Finding the pressure that gives TaGaAs2Br2 (Pm) its wanted lattice parameter b

Calculations with PET-MAD-S 1.6+D3(BJ) in UPET 0.3.1 tell us at which pressure the lattice parameter b of TaGaAs2Br2 (Pm) equals 3.593 Å within 0.001 Å. Only the settings 0, 0.5, 1 and 1.5 GPa are available for a run, and the search stays within them.

The first run, at 1 GPa, gives 3.573 Å. The current result is too low. Since pressure usually shortens the lattice parameters, the next run moves to 0.5 GPa, which gives 3.583 Å. A linear estimate gives about 0.00 GPa. Since 0 GPa is the nearest available setting, we run it and get 3.593 Å. This meets the target of 3.593 Å within the tolerance, after three runs in total.